# Screening crystals of space group Pnma for one particular formation energy

Here are 13 crystals of space group Pnma. We want one whose formation energy comes to -1.02 eV/atom, within 0.10 eV/atom. Candidates are calculated one after another with SevenNet-l3i5+D3(BJ) in SevenNet. The volume per atom of every candidate is known from previous calculations. Here they are.

| candidate | volume per atom (Å³) |
|---|---|
| CdSnO3 | 12.456 |
| Rb2S | 34.660 |
| ScBiO3 | 13.045 |
| Sb2Te3 | 31.615 |
| Sb2Se3 | 26.410 |
| CaHfO3 | 12.677 |
| Sb2S3 | 23.380 |
| CaF2 | 12.513 |
| BaH2 | 18.074 |
| CaSnO3 | 12.590 |
| GdScO3 | 12.513 |
| LiTaO3 | 10.104 |
| Sr3SiO | 25.205 |

For crystals of space group Pnma, the volume per atom and the formation energy tend to rise together. Earlier results show that a larger volume per atom mostly means a higher formation energy. The search follows that hint.

The search opens with LiTaO3. Its formation energy is -2.66 eV/atom.

The result falls short. We turn to a crystal with a larger volume per atom: Sb2S3, at 23.380 Å³. Its result is -0.39 eV/atom.

A straight line through the last two results puts the target at a volume per atom of about 19.695 Å³. Of the candidates left, BaH2 comes nearest, at 18.074 Å³. It gives -0.56 eV/atom.

This is above the target. A candidate with a smaller volume per atom should help, and ScBiO3 has one, at 13.045 Å³. Its result is -2.46 eV/atom.

Here the search comes to an end. The results and the guiding rule suggest that the volume per atom of the wanted crystal lies between 13.045 Å³ and 18.074 Å³. Every untried candidate lies outside that range. The best result, -0.56 eV/atom, belonged to BaH2. That closes the search after four runs.